Search for the biaxial strain in the (001) plane that gives Mg3Zn3Se5S (Cm) a target band gap

The question is at which biaxial strain in the (001) plane the band gap of Mg3Zn3Se5S (Cm) reaches 2.23 eV, within 0.01 eV. Calculations with r2SCAN in GPAW answer it. Only the settings 0, +0.75, +1.5 and +2.25 % are available for runs.

The first setting is 0 %. It yields 2.31 eV. Step one took the extreme setting. The value came out too high. This leaves settings on a single side. +0.75 % is chosen next. The result is 2.23 eV. The condition is fulfilled. No further runs are needed.